Search over biaxial strain in the (0001) plane for a set in-plane stress of Si3Ge3N8 (P-6)

Target: an in-plane stress of -7.316 GPa for Si3Ge3N8 (P-6), within 0.700 GPa. To get there, the biaxial strain in the (0001) plane is changed and each run is calculated in UPET 0.3.1 with PET-OMat-S. The available settings are -1.6, -0.8, +0.8 and +1.6 %, and no others can be run.

Run 1, at -0.8 %, yields -3.692 GPa. More stretching needs more tensile stress. With the value too high, that points to -1.6 % as the next setting. Result: -7.363 GPa. That is within the tolerance of the target, so the search stops here. By interpolation, the -7.316 GPa mark falls near -1.590 %.